At what strain along [100] under uniaxial stress does NbMoSe4 (Cm) get a uniaxial stress of 0.52 GPa, within 0.06 GPa? Calculations with rev-vdW-DF2 in VASP answer that. Settings other than -1.5, -0.75, +0.75 and +1.5 % could not be run, so only those values are covered.

Starting at +0.75 %, the result is 0.37 GPa.

Given that more stretching needs more tensile stress and that the result is too low, +1.5 % is next. That run returned 0.69 GPa.

The search ends without a match. Results for +0.75 % and +1.5 % bracket 0.52 GPa, yet both miss the tolerance. Of the two, +0.75 % is closer (0.37 GPa). A linear estimate puts the target at about +1.10 %.